We want to find, among 9 crystals that contain titanium, one with a minimum direct gap of 1.485 eV give or take 0.060 eV. Each candidate is calculated in turn using SIESTA with AM05.

From earlier calculations, the mean nearest-neighbour distance of every candidate is already known:

```json
[
  {"candidate": "BaTiO3 (Amm2)", "mean nearest-neighbour distance (Å)": 2.067},
  {"candidate": "TiSnO4 (Cmmm)", "mean nearest-neighbour distance (Å)": 1.984},
  {"candidate": "TiPbSO2 (P4mm)", "mean nearest-neighbour distance (Å)": 2.145},
  {"candidate": "MgTi2O5 (Pmmn)", "mean nearest-neighbour distance (Å)": 1.854},
  {"candidate": "TiO2 (P6_222)", "mean nearest-neighbour distance (Å)": 1.809},
  {"candidate": "BaSr2Ti3O9 (P-3m1)", "mean nearest-neighbour distance (Å)": 2.119},
  {"candidate": "Zr2HfTiO8 (C222)", "mean nearest-neighbour distance (Å)": 2.008},
  {"candidate": "CaTi2PbO6 (P4/mmm)", "mean nearest-neighbour distance (Å)": 2.095},
  {"candidate": "PbTiO3 (cubic perovskite)", "mean nearest-neighbour distance (Å)": 2.131}
]
```

In earlier results for crystals that contain titanium, the minimum direct gap was mostly smaller where the mean nearest-neighbour distance was larger. We use that to pick the next candidate. The first candidate is BaTiO3, and its minimum direct gap comes out at 2.562 eV. The result is above the target. Next is TiPbSO2, whose mean nearest-neighbour distance is larger at 2.145 Å, and it comes out at 1.497 eV. The result lies within the tolerance, which makes this crystal the answer.